The task is to identify which of 11 crystals that contain silver has a maximum zone-centre phonon frequency without LO shift of 232.65 cm⁻¹, within 10.00 cm⁻¹. The maximum zone-centre phonon frequency without LO shift is calculated with PBEsol in GPAW, one candidate at a time. Values of the mean nearest-neighbour distance from earlier calculations are listed below for all candidates.

```json
[
  {"candidate": "Li2AlAg (F-43m)", "mean nearest-neighbour distance (Å)": 2.7051},
  {"candidate": "Cs3AgGe4 (Pmmn)", "mean nearest-neighbour distance (Å)": 2.9440},
  {"candidate": "GaAgSe2 (I-42d)", "mean nearest-neighbour distance (Å)": 2.4774},
  {"candidate": "GaAgTeSe (P3m1)", "mean nearest-neighbour distance (Å)": 2.7534},
  {"candidate": "AlAg (Fd-3m)", "mean nearest-neighbour distance (Å)": 2.7902},
  {"candidate": "LiYAgP2 (Pmmm)", "mean nearest-neighbour distance (Å)": 2.5021},
  {"candidate": "MgAgBi (half-Heusler)", "mean nearest-neighbour distance (Å)": 2.8705},
  {"candidate": "LiAg (CsCl type)", "mean nearest-neighbour distance (Å)": 2.7041},
  {"candidate": "AgPO3 (R3m)", "mean nearest-neighbour distance (Å)": 1.6887},
  {"candidate": "Ag2ICl (P3m1)", "mean nearest-neighbour distance (Å)": 2.6188},
  {"candidate": "Cu2AgSb (F-43m)", "mean nearest-neighbour distance (Å)": 2.7602}
]
```

For crystals that contain silver, earlier results indicate that the maximum zone-centre phonon frequency without LO shift is mostly lower where the mean nearest-neighbour distance is larger. This trend is used to choose the next candidate.

1. For MgAgBi, the first candidate, the maximum zone-centre phonon frequency without LO shift comes out as 163.79 cm⁻¹.
2. Since the result is too low, the search moves to a smaller mean nearest-neighbour distance. The candidate AlAg, whose mean nearest-neighbour distance is 2.7902 Å, gives 231.46 cm⁻¹.

This crystal therefore meets the target of 232.65 cm⁻¹, and the search concludes after two runs.